# Matching a target band gap within crystals of space group R3m

Among 12 crystals of space group R3m, we look for a band gap of 2.84 eV, within 0.10 eV, by computing one candidate at a time with RPBE in SIESTA. All calculations use structures that we first relax with PBEsol.

We list the known mean atomic mass of the candidates below.

| candidate | mean atomic mass (u) |
|---|---|
| Zn3GaInO6 | 43.33 |
| GeTe | 100.11 |
| In4AsP2N | 76.27 |
| MgScGaO4 | 29.00 |
| NiS | 45.38 |
| TiVCN | 31.21 |
| Mg3AlInO6 | 28.25 |
| Al2Ga5As6P | 63.08 |
| MgCd3Hg3Te7 | 132.61 |
| Mg3ScAlO6 | 21.90 |
| MnSbO3 | 44.94 |
| MgZn3CdS5 | 49.32 |

The choice of candidates follows a trend seen in earlier results for crystals of space group R3m. In these, a higher mean atomic mass usually comes with a smaller band gap.

The search begins with GeTe, which yields 0.37 eV. The result lies below the target, which points to TiVCN with its lower mean atomic mass of 31.21 u. It yields 0.00 eV. TiVCN departs from the expected trend and moves the value away from the target. Other factors than the mean atomic mass play a role, and the search continues. A lower mean atomic mass should raise the result, so we calculate Mg3ScAlO6, with 21.90 u, and find 2.87 eV. This crystal is therefore the one we look for, and the search ends.